Candidates: 11 crystals with the zinc-blende structure. Wanted: a band gap of 1.290 eV, tolerance 0.080 eV. The band gap is computed candidate by candidate with PBEsol in FLEUR MaX-R8.1. The input structures had been relaxed with r2SCAN first. Known mean atomic mass of each candidate:

\begin{tabular}{lr}
\hline
candidate & mean atomic mass (u) \\
\hline
YSb & 105.33 \\
AlAs & 50.95 \\
SiC & 20.05 \\
AlN & 20.49 \\
ZnS & 48.72 \\
InP & 72.90 \\
TaC & 96.48 \\
GaN & 41.87 \\
CuSe & 71.26 \\
AlSb & 74.37 \\
AlP & 28.98 \\
\hline
\end{tabular}

For crystals with the zinc-blende structure, earlier results link mean atomic mass and band gap. A higher mean atomic mass mostly means a smaller band gap. The next candidate is chosen on that basis. First: CuSe. Result: 0.000 eV. That is too low. Next comes a crystal with a lower mean atomic mass: AlN, at 20.49 u. It gives 3.190 eV. Drawing a straight line through the last two results gives a mean atomic mass of about 50.73 u. AlAs, at 50.95 u, is the nearest candidate left. Its result is 1.344 eV. This is the crystal that was looked for. The search ends here.